## Search over biaxial strain in the (0001) plane for the wanted mean nearest-neighbour distance of Ga2In3As3P2 (R3m)

This part of the work searches over biaxial strain in the (0001) plane for Ga2In3As3P2 (R3m) until its mean nearest-neighbour distance matches 2.4954 Å to within 0.0007 Å, using r2SCAN calculations in VASP. We can carry out the calculations at -0.5, 0, +0.5 and +1 %, and at no other settings.

The first run, at 0 %, gives 2.4967 Å.

Our current value is too high, and stretching a crystal usually moves its atoms apart. That tells us which side to search, so the next setting was -0.5 %, giving 2.4932 Å. We have run out of settings to try. -0.5 % and 0 % sit next to each other and their results straddle 2.4954 Å, but neither is close enough. The better of the two is 0 %, giving 2.4967 Å. A linear estimate places the target near -0.19 %.